The target is an electronic permittivity of 10.423, within 0.200. The candidates are 12 crystals that contain gallium. Each is calculated in turn with r2SCAN+D3(BJ) in the unnamed code.

The minimum direct gap of every candidate is known from earlier calculations. It is shown below.

<table>
<tr><th>candidate</th><th>minimum direct gap (eV)</th></tr>
<tr><td>AlGa4InP6 (R3)</td><td>1.74</td></tr>
<tr><td>YScGaN3 (P3m1)</td><td>2.19</td></tr>
<tr><td>GaAlP2 (R3m)</td><td>1.31</td></tr>
<tr><td>Ga3AsP2 (P3m1)</td><td>1.78</td></tr>
<tr><td>Sc2GaInO6 (R3)</td><td>4.05</td></tr>
<tr><td>LaGaO3 (R-3c)</td><td>4.70</td></tr>
<tr><td>Al3Ga2InN6 (P31m)</td><td>2.68</td></tr>
<tr><td>GaCuO2 (P6_3/mmc)</td><td>2.25</td></tr>
<tr><td>GaP (zinc blende)</td><td>2.48</td></tr>
<tr><td>AgGaS2 (I-42d)</td><td>1.62</td></tr>
<tr><td>GaN (wurtzite)</td><td>2.41</td></tr>
<tr><td>GaPSe2S2 (C2)</td><td>2.32</td></tr>
</table>

The choice rests on earlier results for crystals that contain gallium. There, a larger minimum direct gap mostly comes with a lower electronic permittivity. The first calculation is for GaPSe2S2. It yields 5.973. This is too low. So a crystal with a smaller minimum direct gap comes next. That is GaAlP2, with a minimum direct gap of 1.31 eV. It gives 10.320. The search ends with GaAlP2. Its value, 10.320, meets the target. It took two runs.